Finding a target minimum optical phonon frequency within crystals of space group P2/m

Among 8 crystals of space group P2/m, we look for a minimum optical phonon frequency of 39 cm⁻¹, allowing a tolerance of 4 cm⁻¹. The minimum optical phonon frequency is computed with PBE in GPAW 26.7.0, one candidate at a time. As a starting point, the table below gives the volume per atom of each candidate, taken from earlier calculations.

| candidate | volume per atom (Å³) |
|---|---|
| Ta2VMn | 15.3 |
| CaGa2C2 | 15.3 |
| RuOsAs4 | 17.3 |
| Ti2SiGe | 15.4 |
| Cs5RbCl6 | 36.1 |
| Na5AgF6 | 13.5 |
| Si3Ge | 21.3 |
| Cs5RbI6 | 50.0 |

For crystals of space group P2/m, earlier results indicate that the minimum optical phonon frequency is mostly lower when the volume per atom is larger. The search makes use of this.

The search begins with Ta2VMn. Its minimum optical phonon frequency is 113 cm⁻¹.

This is too high, so a crystal with a larger volume per atom comes next: Cs5RbCl6, whose volume per atom is 36.1 Å³. It gives 25 cm⁻¹.

With the result below the target, we continue with Si3Ge, whose volume per atom is smaller at 21.3 Å³. It gives 76 cm⁻¹.

The search ends here without a match for the target of 39 cm⁻¹. The results obtained so far, read alongside the guiding rule, indicate that the wanted crystal should have a volume per atom between 21.3 Å³ and 36.1 Å³. No candidate that remains untried has a volume per atom in this interval. Of the crystals computed, Cs5RbCl6 came closest, with a value of 25 cm⁻¹.